Setting the transverse strain of Al3AsPN (P3m1) by varying the strain along [0001] under uniaxial stress

The task is to find the strain along [0001] under uniaxial stress at which Al3AsPN (P3m1) has a transverse strain of 0.305 %, to within 0.040 %. Each run uses PBE in Quantum ESPRESSO 7.5. Runs can only be done at -1.5, -0.75, +0.75 and +1.5 %. Nothing in between is available.

The first run, at +1.5 %, gives −0.354 %. We know that a crystal that is stretched in one direction usually shrinks across it. With the value so far too low, the next setting to try is +0.75 %. It gives −0.184 %. The linear estimate from the last two runs puts the target near −1.41 %. We run at −1.5 %, the closest setting, and obtain 0.434 %. From a linear estimate through the last two points, the target lies near −1.03 %. The closest available setting, −0.75 %, yields 0.226 %. The search ends without a setting inside the tolerance. 0.305 % falls between the results for −1.5 % and −0.75 %. Closest: −0.75 %, with 0.226 %. Interpolating linearly between the two gives roughly −1.03 %.